**Search for the pressure that gives Li2O (antifluorite) the wanted mean nearest-neighbour distance**

Here the question is at what pressure the mean nearest-neighbour distance of Li2O (antifluorite) comes to 1.96 Å within 0.01 Å, and it is answered by PBEsol calculations run in Quantum ESPRESSO. Runs are restricted to 0, 3, 6 and 9 GPa.

A value of 1.98 Å is obtained in the first run, at 0 GPa. Because pressure usually brings the atoms closer together, a result that is too high points to 6 GPa as the next setting. That run gives 1.94 Å. From a straight line through the two most recent results, the target should be met at roughly 3.0 GPa. At 3 GPa, the nearest available setting, the result is 1.96 Å. This lies within the tolerance, so the search ends here.

Listed in the following table, in the order in which they were carried out, are all runs described above.

```
pressure (GPa)  mean nearest-neighbour distance (Å)
0                                              1.98
6                                              1.94
3                                              1.96
```